# Shear modulus of CrPd4 (I4/m) as a function of share of Pd replaced by Pt

Calculations with r2SCAN in the unnamed plane-wave code are used to find the share of Pd replaced by Pt at which the shear modulus of CrPd4 (I4/m) comes to 63.3 GPa, allowing a deviation of 1.0 GPa. Only the settings 0, 25, 62.5, 75 and 100 % are accessible to calculation.

The first run, at 75 %, gives 67.3 GPa.

The value exceeds the target. One run alone does not indicate the direction of change, so a further run follows at 100 %, giving 70.8 GPa.

A linear estimate from the last two results places the target near 46 %. The run is therefore made at 62.5 %, the closest setting available, and yields 63.5 GPa.

The deviation from the target is within the tolerance, and the search ends here.

For reference, every run is collected below in the order of execution.

```
share replaced (%)  shear modulus (GPa)
75                                 67.3
100                                70.8
62.5                               63.5
```